Among 10 crystals that contain gallium, we look for an effective electron mass of 0.304 mₑ, within 0.010 mₑ. One candidate at a time, WC calculations in SIESTA give the effective electron mass. We take the structures from an earlier relaxation with PBEsol.

For each candidate, we already know the band gap from previous calculations. The table collects these values.

| candidate | structure | band gap (eV) |
|---|---|---|
| YAlGaBiO6 | R3 | 2.827 |
| Ga2CdO4 | R3m | 1.455 |
| LuGaO3 | Cm | 1.664 |
| MgScGaO4 | R3m | 3.199 |
| MgGa4CdO8 | R3m | 1.377 |
| Al4GaAs2P3 | R3m | 0.996 |
| Ga5As4P | R3m | 0.721 |
| Al2Ga2SbAs3 | Fmm2 | 0.673 |
| Ga2CdGeN4 | I-4 | 0.951 |
| Al2Ga3Sb3As2 | Imm2 | 0.327 |

Among crystals that contain gallium, a larger band gap mostly goes with a larger effective electron mass, according to earlier results. This guides which candidate we try. Our first calculation, for YAlGaBiO6, yields 0.461 mₑ. This is too high, so we move to a crystal with a smaller band gap: LuGaO3, with 1.664 eV. It gives 0.300 mₑ. That makes this crystal the one we want, and we stop here.